## Which of the sheets that contain tin reaches a chosen effective hole mass

Using r2SCAN+D3(BJ) in VASP, we calculate the effective hole mass of 10 sheets that contain tin one after the other until one reaches 0.477 mₑ within 0.009 mₑ. For each candidate, the minimum direct gap is already known from previous calculations. The table collects these values.

```json
[
  {"candidate": "SnSeS", "form": "5 layers", "minimum direct gap (eV)": 0.902},
  {"candidate": "ZrHfSn2S8", "form": "2 layers", "minimum direct gap (eV)": 1.848},
  {"candidate": "TiSn2S6", "form": "2 layers", "minimum direct gap (eV)": 1.221},
  {"candidate": "ZrSn3Se8", "form": "single layer", "minimum direct gap (eV)": 0.548},
  {"candidate": "HfSn2SeS5", "form": "single layer", "minimum direct gap (eV)": 1.630},
  {"candidate": "Sn4Se5S3", "form": "single layer", "minimum direct gap (eV)": 1.229},
  {"candidate": "Sn2O3", "form": "2 layers", "minimum direct gap (eV)": 2.355},
  {"candidate": "Pt2Sn2SeS7", "form": "single layer", "minimum direct gap (eV)": 2.188},
  {"candidate": "PtSnS4", "form": "single layer", "minimum direct gap (eV)": 1.991},
  {"candidate": "Sn2SeS3", "form": "3 layers", "minimum direct gap (eV)": 1.300}
]
```

The choice of candidates draws on earlier results for sheets that contain tin: within this group, a larger effective hole mass mostly accompanies a larger minimum direct gap. We begin with Pt2Sn2SeS7, which gives 0.604 mₑ. Since the result exceeds the target, the next candidate has a smaller minimum direct gap. We take ZrHfSn2S8 (1.848 eV) and find 0.429 mₑ. From a linear estimate through the last two points, the target requires a minimum direct gap near 1.941 eV. The nearest remaining candidate is PtSnS4, at 1.991 eV, which gives 0.469 mₑ. This crystal matches the target 0.477 mₑ and ends the search after three runs.